Selecting from crystals that contain indium by band gap

This section searches 8 crystals that contain indium for a band gap of 3.20 eV, with a tolerance of 0.10 eV. We compute the band gap of one candidate after another with HSE03 in VASP. We take the crystal structures from relaxations carried out beforehand with r2SCAN. We know the mean atomic mass of all candidates in advance, as the table below shows.

```
candidate           mean atomic mass (u)
Al3InO6 (Cm)                          29
InCuSeS (Pmm2)                        72
Ga3InAs4 (P3m1)                       78
In5As4P (R3m)                         90
InBiTe2 (R-3m)                       145
GaInSe3 (P6_3/mmc)                    84
GaInAs2 (P-4m2)                       84
Sc2AlInN4 (Pmm2)                      36
```

The choice of the next candidate follows a trend seen in earlier results for crystals that contain indium: a higher mean atomic mass mostly comes with a smaller band gap. We begin with InCuSeS, which gives 0.73 eV. Since the result falls short of the target, the next candidate has a lower mean atomic mass. We take Al3InO6 (29 u) and find 4.75 eV. The last two results, joined by a straight line, point to a mean atomic mass of about 46 u. Of the candidates left, Sc2AlInN4 (36 u) comes closest, and its calculation returns 2.13 eV. After three runs, the search ends without a match. The results so far, together with the rule that guides the search, place the wanted crystal at a mean atomic mass between 29 u and 36 u, but none of the untried candidates falls in that range. The closest result belongs to Sc2AlInN4, at 2.13 eV.